# Finding a target maximum zone-centre phonon frequency without LO shift among crystals of space group I4/mmm that contain nickel

Among 10 crystals of space group I4/mmm that contain nickel, we look for one whose maximum zone-centre phonon frequency without LO shift is 277.6 cm⁻¹, to within 7.0 cm⁻¹. Each candidate is calculated separately with PET-OMat-S, using UPET. For every candidate the mean atomic mass is known in advance, as listed below.

```
candidate   mean atomic mass (u)
Al2Ni5Pd                    56.7
FeCo2Ni2                    58.2
Fe4Co3Ni                    57.4
Ni2Mo3Si10                  45.7
Fe2NiPt5                   143.2
GaNi4Sn2Sb                  83.0
NiPd2Si6                    48.9
Ti2NiSi6                    35.9
Ni4AgSn2Sb                  87.7
YAl8Ni4                     41.5
```

Among crystals of space group I4/mmm that contain nickel, a higher mean atomic mass has mostly gone together with a lower maximum zone-centre phonon frequency without LO shift in earlier results. This helps us decide which candidate to try next.

1. We start the search with Ni4AgSn2Sb and obtain 208.8 cm⁻¹.
2. Since the value is too low, the next candidate should have a lower mean atomic mass. We take FeCo2Ni2, with 58.2 u, which gives 276.2 cm⁻¹.

This crystal is the one we were looking for, so the search ends here.